Adjusting the density of ZnTe (zinc blende) by biaxial strain in the (001) plane

We want to find the biaxial strain in the (001) plane at which the density of ZnTe (zinc blende) comes to 5.440 g/cm³, to within 0.004 g/cm³, and use PBE+D3 calculations in SIESTA for this purpose. It is worth keeping in mind that the runs are limited to a fixed set of settings, namely 0, +0.75, +1.5 and +2.25 %.

At +1.5 %, the starting point, the result is 5.412 g/cm³. Our current result is too low. We know from physics that stretching a crystal usually lowers its density. This points to 0 % as the next setting, and the calculation gives 5.471 g/cm³. A linear estimate based on the last two runs places the target at roughly +0.79 %. At +0.75 %, the closest setting we can use, the result is 5.441 g/cm³. This is within the tolerance of the target, so the search ends here.

The runs described above are listed in the next table in the order in which they were made.

| strain (%) | density (g/cm³) |
|---|---|
| 1.5 | 5.412 |
| 0 | 5.471 |
| 0.75 | 5.441 |